Our task is to find, among 15 crystals that contain sulfur, a crystal whose shear modulus is 22.39 GPa, within 0.90 GPa. Each candidate is calculated in turn with PET-MAD-S 1.6+D3(BJ), using UPET. We start from values of formation energy that were already calculated for every candidate:

| candidate | structure | formation energy (eV/atom) |
|---|---|---|
| Re3S4Cl | P-1 | −0.7708 |
| In3SbSe4S2 | Cm | −0.6211 |
| AlCuSeS | Cc | −0.8774 |
| Sb8Te3Se2S7 | Pm | −0.2847 |
| GeSeS | C2/m | −0.2707 |
| Ga2HgS4 | Ama2 | −0.7072 |
| Zn3CdSeS3 | P3m1 | −0.9408 |
| Al2Cu2SeS3 | C2 | −0.9484 |
| Sb2SeSI2 | Pmc2_1 | −0.5081 |
| La6Ag2SiGeS14 | P3 | −1.9071 |
| ZrSn4Se2S8 | P3m1 | −0.8187 |
| ZnCd3TeS3 | R3m | −0.7758 |
| GaInS2 | R3m | −0.7660 |
| Ca3Se2S | P3m1 | −2.3516 |
| TiMo3Se2S6 | Cm | −1.0715 |

To choose the next candidate, we use a trend seen in earlier results for crystals that contain sulfur: where the formation energy is higher, the shear modulus is mostly lower.

1. The first candidate is Sb2SeSI2, and its shear modulus comes out as 10.15 GPa.
2. The result is below the target. We therefore try TiMo3Se2S6, with a lower formation energy of −1.0715 eV/atom, and obtain 26.92 GPa.
3. The last two results, joined by a straight line, reach the target at a formation energy of roughly −0.9193 eV/atom. Zn3CdSeS3, with −0.9408 eV/atom, is the nearest candidate left, and its result is 26.35 GPa.
4. The result is above the target. We therefore try Ga2HgS4, with a higher formation energy of −0.7072 eV/atom, and obtain 19.85 GPa.
5. By a straight-line estimate, we want a formation energy of about −0.7985 eV/atom. The remaining candidate closest to this is ZrSn4Se2S8, at −0.8187 eV/atom, and it gives 22.50 GPa.

This value is within the tolerance, so this crystal is the one we wanted.